Which of 12 films with (100) faces has an electron affinity of 2.311 eV, within 0.100 eV? The electron affinity is calculated with PBEsol+D3 in SIESTA, one candidate at a time. The crystal structures were relaxed with PBEsol beforehand. Earlier calculations give the band gap of each candidate:

| candidate | crystal structure | film | band gap (eV) |
|---|---|---|---|
| ZnGeN2(100) | Pna2_1 | 13.6 Å | 1.175 |
| Mg2HgTe2Se(100) | Imm2 | 4.5 Å | 2.247 |
| MgSiN2(100) | Pna2_1 | 5.3 Å | 2.522 |
| Ga2AsP(100) | P-4m2 | 17.7 Å | 0.864 |
| Na2MgCl4(100) | Pbam | 6.9 Å | 4.347 |
| AlGaAg2As2I2(100) | C2 | 6.1 Å | 1.244 |
| CuBiS2(100) | Pnma | 15.4 Å | 0.267 |
| AlGaInSb3(100) | Imm2 | 11.1 Å | 0.497 |
| Cd5Te3Se2(100) | I-4m2 | 4.5 Å | 2.002 |
| GaInO3(100) | C2/m | 12.7 Å | 1.727 |
| Si2GeN4(100) | P2_1/m | 13.5 Å | 1.280 |
| AlB2N3(100) | I-4m2 | 5.4 Å | 1.923 |

Earlier results for films with (100) faces show that those with a larger band gap mostly have a smaller electron affinity. This guides the choice among the candidates. First comes AlGaAg2As2I2(100). Its electron affinity is 3.492 eV. To lower the result, a crystal with a larger band gap is taken: MgSiN2(100) (2.522 eV). Its result is 2.245 eV. The result lies within the tolerance, so this crystal is the one sought. The search took two runs.